## Finding the thickness of a film with (110) faces that gives In2AsP (I-42d) a wanted surface energy

Using PET-OMat-S+D3(BJ) in UPET, the surface energy of In2AsP (I-42d) is calculated at several values of the thickness of a film with (110) faces until it comes to 0.620 J/m², within 0.005 J/m². Only the following settings can be run: 4.3, 8.6, 12.9 and 17.2 Å.

The first run, at 12.9 Å, gives 0.722 J/m².

The result lies above the target. To find the direction, a second point is calculated at 4.3 Å. It gives 0.617 J/m².

This is within the tolerance, so the search stops here.